**Which of the crystals that contain tantalum has the wanted formation energy**

There are 10 crystals that contain tantalum to choose from. We want one whose formation energy is −2.40 eV/atom, to within 0.09 eV/atom. The formation energy is calculated for each candidate in turn, with VASP 6.6.1 at the PBEsol level. Earlier calculations give the volume per atom of each candidate. The table below lists them.

\begin{tabular}{lrr}
\hline
candidate & structure & volume per atom (Å³) \\
\hline
ZrTa2Ge3 & P-3m1 & 18.280 \\
K2TaVO6 & Fm-3m & 11.735 \\
TiTaSe4 & Cmmm & 22.355 \\
Ta3Mo3N4 & P4mm & 11.417 \\
TaClF3 & cubic perovskite & 13.135 \\
Ta2WSi6 & C222 & 13.985 \\
Zr3Ta3Mo2Si4 & Amm2 & 16.386 \\
TaAlSn2O6 & Fm-3m & 11.812 \\
LaTaCoAu & Amm2 & 20.180 \\
TaNbO3 & Cm & 11.311 \\
\hline
\end{tabular}

For crystals that contain tantalum, earlier results link volume per atom and formation energy. A larger volume per atom usually means a higher formation energy. The choice follows that link. Candidate 1 is Ta2WSi6. It gives −0.51 eV/atom. This is too high. So we pick a crystal with a smaller volume per atom: TaNbO3, at 11.311 Å³. It gives −2.37 eV/atom. The result is close enough to the target. So this crystal is the one we wanted.